# Si5GeN8 (Pm): strain along [001] under uniaxial stress required for a specified minimum direct gap

Target: a minimum direct gap of 4.149 eV for Si5GeN8 (Pm), within 0.004 eV. Setting varied: strain along [001] under uniaxial stress. Each run is calculated with PBE in VASP. The workflow accepts -2.25, -1.5, -0.75 and 0 % as settings and no others.

Starting at -2.25 %, the run returns 4.161 eV. With the first run at an end of the range and its value too high, only one direction is left to explore. The workflow continues with -1.5 %: 4.150 eV. This is within the tolerance of the target, and the search ends after two runs.